Calculations with LDA in VASP are used to determine the biaxial strain in the (001) plane at which the minimum direct gap of Ge2SnO6 (C2/c) equals 2.271 eV, within a tolerance of 0.007 eV. The geometries entering these calculations come from an earlier relaxation with PBEsol. Calculations can be carried out only at the following settings: -0.5, 0, +0.5 and +1 %.

The run at +0.5 % serves as a starting point and gives 2.231 eV.
The value is below the target, and one run alone does not indicate the direction of change. A second run at +1 % gives 2.184 eV.
The last two runs suggest, by a linear estimate, a setting of about +0.07 %. The closest one available is 0 %, and it yields 2.275 eV.
With this value the target of 2.271 eV is met within the tolerance, and the search is finished.